## Screening of crystals that contain gallium for a target minimum direct gap

The question is which of 11 crystals that contain gallium has a minimum direct gap of 1.33 eV, within 0.20 eV. The minimum direct gap is calculated for one candidate at a time with HSEsol in VASP. All calculations use structures relaxed beforehand with PBEsol. The table below gives the known mean atomic mass of every candidate.

| candidate | structure | mean atomic mass (u) |
|---|---|---|
| GaIn3As4 | P-4m2 | 89.23 |
| ScGaO3 | R-3 | 32.54 |
| AlGa2N3 | P6_3mc | 34.74 |
| GaBN2 | P3m1 | 27.14 |
| ScGaN2 | P-4m2 | 35.67 |
| GaN | zinc blende | 41.87 |
| ScGaIn2O6 | R3 | 44.03 |
| AlGaO3 | R3c | 28.94 |
| ScAl2Ga3N6 | P31m | 32.68 |
| GaIn2BN4 | Pm | 45.78 |
| Al2GaAs2P | P3m1 | 50.75 |

For crystals that contain gallium, previous calculations indicate that the minimum direct gap is mostly smaller where the mean atomic mass is higher. The candidates are selected on this basis.

1. ScGaO3 is calculated first and gives 6.29 eV.
2. The value lies above the target. Choosing a higher mean atomic mass, the next candidate is GaIn3As4 at 89.23 u, giving 0.44 eV.
3. This is too low, so a crystal with a lower mean atomic mass is taken next: Al2GaAs2P, with a mean atomic mass of 50.75 u. It gives 2.23 eV.

The search ends without a match. Judging by the results so far and by the rule that guided the search, the wanted crystal should have a mean atomic mass between 50.75 u and 89.23 u, yet none of the untried candidates falls in that interval. The closest result was that of GaIn3As4, at 0.44 eV.